**Finding the biaxial strain in the (11-20) plane that gives S (P3_121) a chosen minimum direct gap**

Using PBE+D3(BJ) in the unnamed plane-wave code, we look for the biaxial strain in the (11-20) plane that brings the minimum direct gap of S (P3_121) to 1.74 eV, within 0.02 eV. We can run calculations at 0, +0.8, +1.6 and +2.4 % and at no other settings.

We start at +1.6 %, which gives 1.85 eV.

The value is too high, but one run alone does not tell us which way to move. A second run at 0 % gives 2.09 eV.

The linear estimate based on the last two results is about +2.33 %, so the next run is at +2.4 %, the nearest available setting. It gives 1.74 eV.

That is within the tolerance, and the search is complete.